## Which biaxial strain in the (001) plane sets the band gap of AlGa2As3 (Imm2) to a given value

The aim is the biaxial strain in the (001) plane at which AlGa2As3 (Imm2) has a band gap of 0.754 eV (tolerance 0.020 eV). Runs were done with PBEsol in VASP. There are no runs outside -2, -1, 0, +1 and +2 %, so intermediate settings cannot be checked.

At 0 % the result is 0.890 eV. That is too high, and one run does not show which direction helps, so I ran -2 % as well: 0.970 eV. That step went the wrong way, so next is +1 %, on the other side: 0.750 eV. So +1 % is the answer, giving 0.750 eV against a target of 0.754 eV, after three runs. The exact value 0.754 eV lies at about +0.97 %, by interpolation between runs.